The goal is a volume per atom of 27.741 Å³ for Ga3Sb2As (Imm2), give or take 0.010 Å³. The question is what strain along [010] under uniaxial stress gets there. We use PBE calculations in VASP to find out. Runs were possible at a fixed set of settings only. These were -0.5, 0, +0.5 and +1 %.

The search begins at 0 %, with a result of 27.826 Å³.

The current value is too high. Here the physics helps, since stretching a crystal usually gives it more volume. The next setting is therefore -0.5 %. It gives 27.748 Å³. The value is within the tolerance. No further runs are needed.